Which of the films that contain bismuth has the wanted work function

Calculations with PBEsol in GPAW, one candidate at a time, should find which of 9 films that contain bismuth has a work function of 4.792 eV within 0.020 eV. For each candidate, the mean nearest-neighbour distance is already known from earlier calculations:

\begin{tabular}{lrrr}
\hline
candidate & crystal structure & film & mean nearest-neighbour distance (Å) \\
\hline
BiAs(100) & C2/m & 14.4 Å & 2.7021 \\
GePbBi2(001) & – & 13 Å, Ge at the surface & 2.9324 \\
LiBi(110) & P4/mmm & 21.3 Å & 3.0805 \\
CaBi2(001) & Cmcm & 6.8 Å & 3.2398 \\
Ga3Bi2As(010) & Imm2 & 19.4 Å & 2.5606 \\
GaInBi2(001) & P-4m2 & 14.3 Å & 2.9935 \\
CuAuSnBi(10-10) & – & 7 Å, Bi at the surface & 2.6378 \\
Au3Sn2Bi(110) & – & 15 Å, Bi at the surface & 2.9944 \\
Al2BiAs(11-20) & R3m & 6.4 Å & 2.5317 \\
\hline
\end{tabular}

Earlier results for films that contain bismuth guide the search. In these crystals, the work function is mostly smaller when the mean nearest-neighbour distance is larger.

1. A first calculation for BiAs(100) yields 4.317 eV.
2. The result lies below the target. We therefore turn to Al2BiAs(11-20), whose mean nearest-neighbour distance of 2.5317 Å is smaller, and obtain 4.782 eV.

That matches the target of 4.792 eV, and the search stops after two runs.